Problem: at which share of K replaced by Na does the formation energy of K2Ga3 (I4/mmm) reach -0.165 eV/atom, within 0.004 eV/atom? Calculations with LDA in the unnamed code answer this. Only the following settings are available: 0, 25, 50, 75 and 100 %.

To begin, 50 % is tried, giving -0.142 eV/atom. The result lies above the target. To find the direction, a second run is made at 75 %: -0.124 eV/atom. A straight line through the last two runs reaches the target at about 18 %. The nearest available setting is 25 %, which gives -0.166 eV/atom. That result is close enough to the target of -0.165 eV/atom, and the search stops after three runs.